Tuning the biaxial strain in the (0001) plane to reach a chosen density in TiNbMo2S8 (P3m1)

The goal is a density of 4.425 g/cm³ for TiNbMo2S8 (P3m1), within 0.010 g/cm³. We look for the biaxial strain in the (0001) plane that gives it. The runs use PBE+D3(BJ) in GPAW 26.7.0. There are runs at -1, 0, +1 and +2 %. Those are the only settings we can use.

Start with +1 %. The value comes out at 4.499 g/cm³. Right now we are too high. From physics, stretching a crystal usually lowers its density. So the next run should use +2 %. That run gives 4.426 g/cm³. That is close enough to the target. The search took two runs.